## Choice of share of C replaced by Si for a required lattice parameter c in CN (Pnnm)

For CN (Pnnm), which share of C replaced by Si gives a lattice parameter c of 2.6184 Å within 0.0300 Å? Calculations with r2SCAN in the unnamed code answer this. The run grid is fixed at 0, 25, 50, 75 and 100 %. Points between these settings cannot be run.

At 0 %, the first calculation gives 2.3633 Å. Run one was made at an extreme setting and came out too low. That leaves settings on one side only. 50 % is next, with a result of 2.6335 Å.

The result is close enough to 2.6184 Å. The search ends here, after two runs. For reference, interpolation puts exactly 2.6184 Å at about 47.2 %.